Search over strain along [111] under uniaxial stress for the static permittivity of LiH (rock salt)

Search over strain along [111] under uniaxial stress for LiH (rock salt). Target static permittivity: 14.70 ± 0.05. Method PBE, program VASP. Runs are possible only at -2, -1, 0, +1 and +2 %.

First run at +2 % gives 15.51. Too high on the first run, which already used an extreme setting. The search can only continue on the opposite side. 0 % gives 14.94. A straight line through the last two runs reaches the target near -0.8 %. Nearest available setting -1 % gives 14.69. Close enough to the target of 14.70. Search finished.

Below is each run from this entry, listed in the order it was made.

| strain (%) | static relative permittivity |
|---|---|
| 2 | 15.51 |
| 0 | 14.94 |
| -1 | 14.69 |